The question addressed here is at which biaxial strain in the (0001) plane the minimum direct gap of GaSe (P6_3mc) comes to 1.102 eV, allowing a deviation of 0.060 eV. Calculations with PBE+D4, run in CP2K, are used to answer it. Structural relaxation was done in a separate, earlier step with PBE+D3(BJ), and the values here were computed on the resulting structures. The settings available for runs are -2.4, -1.2, 0, +1.2 and +2.4 %, and each run uses exactly one of them.

Starting at 0 %, the value obtained is 0.781 eV. The result is too low, but one run cannot show which way the setting should change, so the next calculation is done at +2.4 %. It gives 0.247 eV. According to a linear estimate based on the last two runs, the target is reached at about -1.4 %. The nearest available setting is -1.2 %, where the result is 1.068 eV. That result lies close enough to the target of 1.102 eV, and no further runs were needed.